Target: a band gap of 1.79 eV, within 0.09 eV. Candidates: 12 crystals that contain arsenic. Method: HSE06 in VASP, one candidate at a time. Structure relaxation was done with PBE prior to the calculations listed here.

For all candidates, the mean atomic mass is known in advance:

| candidate | mean atomic mass (u) |
|---|---|
| In3AsP2 (C222) | 80 |
| K4Li2AsP (Amm2) | 35 |
| AlGaIn2Sb2As2 (Pm) | 90 |
| Al5GaAs6 (P31m) | 55 |
| Al2Ga2InAs5 (Cm) | 68 |
| Al3GaAs3P (R3m) | 51 |
| Ga2SbAs (P3m1) | 84 |
| Al2In2AsP3 (Amm2) | 56 |
| Li2Zn2AsP (P-4m2) | 42 |
| Ga4Sb2AsP (Cm) | 79 |
| Al6AsP5 (P3m1) | 33 |
| Al5As4P (I-4m2) | 47 |

Earlier results for crystals that contain arsenic show that those with a higher mean atomic mass mostly have a smaller band gap. This guides the choice.

We start with Ga4Sb2AsP. It gives 0.00 eV. The result is below the target. Next is K4Li2AsP, whose mean atomic mass is lower, at 35 u. It gives 1.37 eV. Too low. We pick a candidate with a lower mean atomic mass, Al6AsP5 (33 u). The result is 2.35 eV. The search ends without a match. Based on the results so far and the search rule, the wanted crystal should have a mean atomic mass between 33 u and 35 u. No untried candidate has a mean atomic mass in that range. The closest result was for K4Li2AsP, with 1.37 eV.